Worked example: choosing among crystals that contain lanthanum by mean nearest-neighbour distance

Using PBE calculations in Quantum ESPRESSO 7.5, one crystal at a time, we look among 9 crystals that contain lanthanum for a mean nearest-neighbour distance of 2.72 Å, within 0.03 Å.

For each candidate we already know the mean atomic mass, as shown in the following table.

| candidate | structure | mean atomic mass (u) |
|---|---|---|
| La2O3 | P6/mmm | 65.16 |
| La2ZnNiSe6 | R-3 | 87.57 |
| LaCrPO | P4/nmm | 59.47 |
| La7Ni3 | P6_3mc | 114.84 |
| NaLaTi2O6 | Amm2 | 35.36 |
| LaScO3 | P3m1 | 46.37 |
| NaLaBiI | P4/mmm | 124.44 |
| La2LuYO6 | Pm | 63.77 |
| La2TiVO6 | P4/mmm | 47.26 |

To guide the choice, we use what earlier results for crystals that contain lanthanum show, namely that a higher mean atomic mass usually comes with a larger mean nearest-neighbour distance. For LaCrPO, our first candidate, the result is 2.36 Å. This is too low, so we turn to a crystal with a higher mean atomic mass: La2ZnNiSe6, whose mean atomic mass is 87.57 u. It gives 2.59 Å. We are below the target and therefore move to a higher mean atomic mass. For La7Ni3, at 114.84 u, we find 2.88 Å. We now check whether any candidate remains worth computing. The results collected so far, interpreted through the rule that guided the search, indicate that the wanted crystal has a mean atomic mass between 87.57 u and 114.84 u. Among the untried candidates there is none with a mean atomic mass in that range, so the search for 2.72 Å ends here after three runs. The closest value we reached was 2.59 Å, belonging to La2ZnNiSe6.